# Screening of crystals that contain arsenic by band gap

Goal: find among 9 crystals that contain arsenic one with a band gap of 0.414 eV within 0.040 eV. Candidates are calculated one after another using PBEsol in SIESTA 5.4.2. Before these calculations, the geometries were relaxed with PBE. The mean atomic mass is already known for every candidate:

```
candidate            mean atomic mass (u)
Al2AsP (Cm)                            40
Ga3InAs4 (Cm)                          78
BaSrPd4As4 (C2/m)                      95
Al6Sb2AsP3 (C2)                        48
AlIn2As2N (Imm2)                       70
Ga2In3Sb3As2 (Imm2)                   100
BaAg2As2 (I4/mmm)                     101
Al6GaSbAs6 (R3m)                       57
Ca2Cd2SbAsI2 (Fmm2)                    94
```

For crystals that contain arsenic, earlier results link mean atomic mass and band gap. A higher mean atomic mass mostly means a smaller band gap. The next candidate is chosen on that basis.

Candidate 1 is Ga3InAs4. The calculated band gap is 0.000 eV. That is too low. Next comes a crystal with a lower mean atomic mass: AlIn2As2N, at 70 u. It gives 0.000 eV. Too low. So the next pick has a lower mean atomic mass. Al6GaSbAs6, with 57 u, gives 0.163 eV. The value is too low, so the search moves to a lower mean atomic mass. Al6Sb2AsP3 has 48 u, and its result is 0.692 eV. Search closed with no hit. Lower bound on mean atomic mass: 48 u. Upper bound: 57 u. Both come from the results so far and the rule behind the search. The untried candidates all lie outside these bounds. Nearest result: Al6GaSbAs6, 0.163 eV.